This search looks for the strain along [100] under uniaxial stress at which the volume per atom of TiSi2 (Fddd) comes to 14.531 Å³, to within 0.020 Å³. optB88-vdW calculations, run in CP2K 2026.2. We can compute at -1.5, -0.75, 0, +0.75 and +1.5 %, and at no setting in between.

The first calculation, at 0 %, returns 14.466 Å³. As stretching a crystal usually gives it more volume, a value that is too low calls for a step toward +0.75 %. That run gives 14.541 Å³. Close enough to the target of 14.531 Å³. Search finished.